Goal: a mean nearest-neighbour distance of 3.0771 Å for GeBi2Sb2I2 (R-3m), within 0.0010 Å, by choice of biaxial strain in the (0001) plane. The runs are done with rev-vdW-DF2 in VASP. The calculations can be set up for the following settings and no others: -2.4, -1.6, -0.8 and 0 %.

Starting at 0 % gives 3.1046 Å. It is known that stretching a crystal usually moves its atoms apart. The value so far is too high, so the next run uses -0.8 %, with a result of 3.0953 Å.

From the last two runs, a linear estimate gives roughly -2.37 %. The nearest setting is -2.4 %, with a result of 3.0777 Å. The result lies within the tolerance, and the target of 3.0771 Å is met after three runs.